**Finding the strain along [010] under uniaxial stress that gives ZnCdSeS (Pm) the wanted mean nearest-neighbour distance**

Let's find which strain along [010] under uniaxial stress brings the mean nearest-neighbour distance of ZnCdSeS (Pm) to 2.4359 Å, within 0.0006 Å. The calculations use r2SCAN in VASP. Runs exist for -2, -1, 0, +1 and +2 %. Those are the only settings we can pick from.

Starting at 0 %, the result is 2.4311 Å.

The value so far is too low. We know that stretching a crystal usually moves its atoms apart, so the next setting should lie on the side that corrects this. That points to +1 %, which gives 2.4337 Å.

Using a straight line through the two latest runs, we'd expect the target at about +1.8 %. We run the nearest setting, +2 %, and get 2.4362 Å.

This result is within the tolerance, which ends the search.